Which biaxial strain in the (001) plane gives BPO4 (I-4) a minimum direct gap of 11.773 eV, within 0.006 eV? Runs with GLLB-SC in GPAW 26.7.0 are used to find it. The crystal structures were relaxed with PBE before these calculations. Runs are available only at -3, -2, -1 and 0 %.

At 0 %, the first run gives 11.648 eV. The starting setting was the most extreme one available. Its value fell short of the target. Settings on the far side do not exist, so the search moved the other way. With -1 %, the value is 11.688 eV. A straight line through the last two runs reaches the target at about -3.1 %. The nearest available setting is -3 %. It gives 11.770 eV. This value lies close enough to the target of 11.773 eV. The search is complete.